## Progress on matching a set c-axis phonon-limited resistivity at 300 K among crystals that contain tungsten

The question for this part of the work was which of 11 crystals that contain tungsten reaches a c-axis phonon-limited resistivity at 300 K of 20 μΩ cm, within 1 μΩ cm. We answered it with PBEsol calculations in the unnamed code, one candidate after another.

Earlier calculations have already given the Fermi velocity for every candidate, and these values are collected in the following table.

```
candidate	mean Fermi velocity (×10⁵ m/s)
WP (WC type)	6.9
Nb2W (I4/mmm)	5.4
TaWC (R3m)	5.2
Ta3W (P4/mmm)	5.7
VW2 (I4/mmm)	7.1
VWPC (R3m)	3.5
Ti2InW (P4/mmm)	3.4
TaW2Mo (P4mm)	7.5
CuW (P4/mmm)	5.0
RhW (P4/mmm)	7.6
CoW (P4/mmm)	5.2
```

Among crystals that contain tungsten, a higher Fermi velocity has generally gone together with a lower c-axis phonon-limited resistivity at 300 K in earlier results, so the search was steered accordingly.

The search opened with Ta3W, which gave 11 μΩ cm. That was lower than wanted, so the search continued with CuW, which has a lower Fermi velocity at 5.0 ×10⁵ m/s. Its result was 23 μΩ cm. With the value above the target, we moved to TaWC, whose Fermi velocity of 5.2 ×10⁵ m/s is higher, and found 20 μΩ cm. With this result the sought crystal had been found, and no further candidates were examined.